Finding the share of Te replaced by Se that gives PtMo3Te8 (Pmm2) the wanted lattice parameter a

Question: which share of Te replaced by Se brings the lattice parameter a of PtMo3Te8 (Pmm2) to 3.4808 Å, within 0.0090 Å? We use rVV10 calculations in the unnamed plane-wave code to find out. Pick the setting from this list: 0, 37.5, 50, 75 and 100 %. Other values cannot be run.

The search starts at 0 %, with a result of 3.6113 Å.

The result of the first run, at an end setting, is too high. This leaves settings on one side only. So 50 % is the next choice. It gives 3.4871 Å.

This is close enough to 3.4808 Å. We stop after two runs.